This search goes through 9 crystals that contain nickel to find one with an elastic constant C44 of 131.52 GPa, within 3.00 GPa. Candidates are calculated one by one with PET-OMat-S, using UPET. The table below lists the volume per atom for each candidate. These values come from earlier calculations.

\begin{tabular}{lr}
\hline
candidate & volume per atom (Å³) \\
\hline
CoNi6Pt (P4/mmm) & 11.464 \\
In2Ni (P4/mmm) & 20.196 \\
HfFeCo3Ni3 (P4mm) & 11.951 \\
GaNi2Ru (Heusler) & 12.467 \\
HfNiGe (P6\_3mc) & 15.734 \\
InNiCu2 (P4/mmm) & 13.751 \\
NbNiSi (half-Heusler) & 15.222 \\
MnFe2CoNi8 (P4mm) & 11.092 \\
FeCo3Ni3Ge (P4mm) & 11.152 \\
\hline
\end{tabular}

Among crystals that contain nickel, a larger volume per atom mostly goes with a lower elastic constant C44, as earlier results show. We use this to choose among the candidates.

Starting with InNiCu2, we obtain 63.09 GPa.

The result is below the target. The next choice is a crystal with a smaller volume per atom: MnFe2CoNi8, at 11.092 Å³. It gives 132.98 GPa.

The value is within the tolerance. This crystal is therefore the one sought, and the search ends after two runs.